The target is a band gap of 0.309 eV for MoTeSe (P-3m1), with a tolerance of 0.010 eV. The setting to be varied is the biaxial strain in the (0001) plane. All runs use LDA in SIESTA. Each structure had first been relaxed with a different method, rev-vdW-DF2. The choice of setting is limited. A run can be made at -2.4, -1.2, 0, +1.2 and +2.4 % only.

A first calculation at 0 % yields 0.412 eV.

The result lies too high. A single run cannot tell us the direction. A second run at +2.4 % gives 0.309 eV. That value falls within the tolerance, and the search stops here.